**Finding the pressure that gives SrSnO3 (cubic perovskite) a target band gap**

Question: at which pressure does the band gap of SrSnO3 (cubic perovskite) reach 1.435 eV, within 0.040 eV? Calculations with PBEsol in Elk answer it. The geometries used here were relaxed with r2SCAN beforehand. The only available settings are 0, 2.5, 5 and 10 GPa.

The search starts at 0 GPa, which gives 1.268 eV. The opening run took the outermost setting and fell short of the target. This leaves a single direction open. Moving to 5 GPa gives 1.635 eV. From the last two runs, a straight line points to about 2.3 GPa. Running at the nearest setting, 2.5 GPa, gives 1.455 eV. This meets the target of 1.435 eV within tolerance, and no further runs are needed.